The search covers 8 crystals of space group Pm. The goal is a density of 7.59 g/cm³, within 0.20 g/cm³. One by one, candidates get an LDA calculation in VASP.

We already know the mean atomic mass of all candidates. Here it is.

| candidate | mean atomic mass (u) |
|---|---|
| Nb2W3C2N3 | 80.3 |
| V2W3C2N3 | 71.9 |
| CoNiSiGe | 54.6 |
| PdIr3Si3Ge | 105.0 |
| Co5AgSn2 | 80.0 |
| Ta2W3C2N3 | 97.9 |
| Si3Ge3N8 | 29.6 |
| Ni2Pt2Si3Ge | 83.1 |

A rule of thumb guides the next pick. In earlier results for crystals of space group Pm, those with a higher mean atomic mass mostly have a higher density.

First up is Nb2W3C2N3, with a density of 12.99 g/cm³. The result is above the target. We turn to a crystal with a lower mean atomic mass: CoNiSiGe, at 54.6 u. Its result is 7.56 g/cm³. That matches the target of 7.59 g/cm³. The search ends here, after two runs.